At what biaxial strain in the (001) plane would the in-plane stress of ZnSe (zinc blende) reach -2.731 GPa, within 0.200 GPa? Calculations with PBEsol in Quantum ESPRESSO 7.5 were used to find out. Only a fixed set of settings was available for the simulations: -3, -1.5, +1.5 and +3 %.

At -1.5 %, the starting point, the result was -1.278 GPa. The value so far was too high. Since more stretching needs more tensile stress, the next run used -3 %, which gave -2.645 GPa. The value was within the tolerance of the target, which ended the search after two runs.